Memo: pressure needed to reach a target Poisson's ratio for KI (rock salt)

Question: at which pressure does the Poisson's ratio of KI (rock salt) reach 0.320, within 0.004? Calculations with PBEsol in VASP are used to answer it. Runs are available only at 0, 1, 2, 3 and 4 GPa.

Run 1 was made at 0 GPa and gave 0.285. The first run used the setting at one end of the range, and its value came out too low. Only settings on one side remain, so 2 GPa is next. It gives 0.342. From the last two points, a linear estimate places the target at about 1.2 GPa. The run at 1 GPa, the closest setting, returns 0.320. Since this is within tolerance, the search ends after three runs.